Using VASP with PBEsol, 8 crystals of space group I-4m2 that contain sulfur are screened one at a time for a Debye temperature of 236.35 K, within 4.00 K. The table below lists the volume per atom of each candidate, taken from earlier calculations.

\begin{tabular}{lr}
\hline
candidate & volume per atom (Å³) \\
\hline
Zn3Se2S & 21.306 \\
Mg3SeS2 & 23.678 \\
Be2Cd3TeS4 & 21.582 \\
Hg3Se2S & 27.818 \\
ZnCd2Te2S & 28.811 \\
Cd3Se2S & 27.049 \\
MgScS2I & 26.244 \\
MgZn2Se2S & 22.448 \\
\hline
\end{tabular}

For crystals of space group I-4m2 that contain sulfur, earlier results link a larger volume per atom to a lower Debye temperature in most cases. The choice of candidates follows that trend.

Run 1: Cd3Se2S, with 192.40 K.

That is too low, so a crystal with a smaller volume per atom is next: Mg3SeS2, with a volume per atom of 23.678 Å³. It gives 303.60 K.

Drawing a straight line through the last two points places the target near a volume per atom of 25.717 Å³. MgScS2I (26.244 Å³) is nearest among those left and gives 233.54 K.

The crystal meets the requirement, so no further candidates are checked. Total: three runs.